We want to find the share of Ge replaced by Sb at which CaSiGe (R3m) has a lattice parameter a of 3.8992 Å, give or take 0.0010 Å. The runs use PBEsol in VASP. Only the following settings are available for runs: 0, 6.25, 12.5 and 25 %.

Our first setting is 0 %, which gives 3.8744 Å. With the first run at the end of the range already too low, every remaining candidate lies on one side. The workflow picks 12.5 % and obtains 3.8874 Å. Drawing a straight line through the last two points puts the target near 23.8 %. We run at 25 %, the closest setting we can use, and get 3.8998 Å. This meets the target within the tolerance. The search took three runs in total.